We want the biaxial strain in the (0001) plane at which Si5GeN8 (R-3m) has a band gap of 3.62 eV. A tolerance of 0.02 eV is allowed. The runs use HSE06@PBE in GPAW 26.7.0. The atomic positions and cells were first relaxed with PBEsol. The setting is limited to a fixed set. It can take -1.5, -0.75, 0, +0.75 and +1.5 %, and nothing in between.

Starting at 0 % gives 3.75 eV. Too high. With one point the direction is unclear. A second run at +1.5 % gives 3.47 eV.

Draw a straight line through the last two points. It hits the target near +0.70 %. The next run is at +0.75 % and gives 3.61 eV. The result lies within the tolerance, so the search is over.